A volume per atom of 10.609 Å³, within 0.050 Å³, was sought for AlGa3O6 (Cm) by varying the biaxial strain in the (001) plane. All runs were performed with PET-OMat-S in UPET 0.3.1. Calculations can be performed only at the following settings: -3, -1.5, 0, +1.5 and +3 %.

Initially, a value of 11.082 Å³ was obtained at +3 %. Because stretching a crystal usually gives it more volume, a value that is too high indicates on which side the next setting should lie. Accordingly, 0 % was tried, with a result of 10.589 Å³. This lies within the tolerance, and the search was ended after two runs.